This search covers 12 crystals that contain scandium. The target formation energy is −0.47 eV/atom, with a tolerance of 0.10 eV/atom. One candidate at a time is calculated with PBEsol, using SIESTA.

For each candidate, earlier calculations provide the mean nearest-neighbour distance. The table collects these values.

```
candidate   structure  mean nearest-neighbour distance (Å)
BaScSiH         P-6m2                                2.494
YSc3InN5           Cm                                2.228
Sc2AlInN4          Cm                                2.160
La2ScAlO6         R-3                                2.030
Sc2Ga2SiO8       C2/m                                1.853
ScAlN2           R-3m                                2.116
ScGa3O6            R3                                1.955
ScNbGe2Te8         Cm                                2.756
ScAl2GaP4          Pm                                2.394
ScAs        rock salt                                2.712
ScAlO3         I4/mcm                                1.911
Sc3AlN4          Pmmm                                2.161
```

Earlier results for crystals that contain scandium help here. In them, mean nearest-neighbour distance and formation energy mostly increase together. The choice of candidate follows from this.

First, ScGa3O6 is calculated. Its formation energy is −2.45 eV/atom. This is below the target. A larger mean nearest-neighbour distance should help. ScAl2GaP4 has a mean nearest-neighbour distance of 2.394 Å, and its result is −0.58 eV/atom. The last two results define a straight line. That line reaches the target at a mean nearest-neighbour distance of about 2.420 Å. Of the candidates left, BaScSiH is nearest (2.494 Å). It yields −0.56 eV/atom. This crystal meets the target within the tolerance. No further candidates are needed.